Which biaxial strain in the (001) plane brings the volume per atom of NaBiS2 (I4_1/amd) to 23.796 Å³, give or take 0.070 Å³? The answer comes from PET-MAD-S 1.6 calculations in UPET. Results are available for -2, -1, 0, +1 and +2 %, and nowhere in between.

At 0 %, the starting run gives 23.379 Å³.

So far the result is too low, and stretching a crystal usually gives it more volume. This points to +1 % as the next setting. It gives 23.753 Å³. With 23.753 Å³ at +1 %, the target of 23.796 Å³ is met, and the search ends after two runs.